For GaAlN2 (P-4m2), the surface energy should reach 2.353 J/m², give or take 0.005 J/m². The setting varied is the thickness of a film with (100) faces, and each run uses r2SCAN in the unnamed plane-wave code. Runs are available only at the following settings: 4.7, 7.9, 11 and 14.1 Å.

The first run, at 11 Å, gives 2.262 J/m². That is too low. One run does not show which way to go, so a second run follows at 7.9 Å. It gives 2.270 J/m².

That moved in the right direction, though not far enough. The next run, at 4.7 Å, gives 2.353 J/m². The result lies within the tolerance, and the search is finished.